Search over share of Mg replaced by Cd for a chosen lattice parameter a in MgZnO2 (P3m1)

Search over the share of Mg replaced by Cd for MgZnO2 (P3m1), target lattice parameter a 3.36 Å, tolerance 0.01 Å. Method SevenNet-0, program SevenNet 0.13.0. Available settings for the runs: 0, 33.3, 66.7 and 100 %. No other values can be run.

First run at 100 %: 3.45 Å.

The starting setting was the end of the available range, and its value was too high. The search can move in one direction only. Next: 33.3 %, giving 3.36 Å. That meets the target 3.36 Å within tolerance. Search stopped after two runs.